The formation energy of Bi4TeSe5 (C2/m) is to be brought to -0.375 eV/atom, within 0.002 eV/atom, by adjusting the share of Se replaced by S. All runs use PBE+D3(BJ) in GPAW. Calculations are available only at the following settings: 0, 40, 60, 80 and 100 %.

Starting at 100 %, the value obtained is -0.389 eV/atom. An extreme setting was used for the first run, and the resulting value fell short of the target. The remaining settings all lie on one side of it. Of these, 60 % came next and gave -0.371 eV/atom. As 60 % and 100 % bracket the target, the search continues at 80 %, which lies between them. The value there is -0.376 eV/atom. The value is sufficiently close to the target of -0.375 eV/atom, and the search is complete after three runs. An interpolation between the runs places the exact value of -0.375 eV/atom at approximately 76.0 %.

Table of all runs, listed in the order of execution:

| share replaced (%) | formation energy (eV/atom) |
|---|---|
| 100 | -0.389 |
| 60 | -0.371 |
| 80 | -0.376 |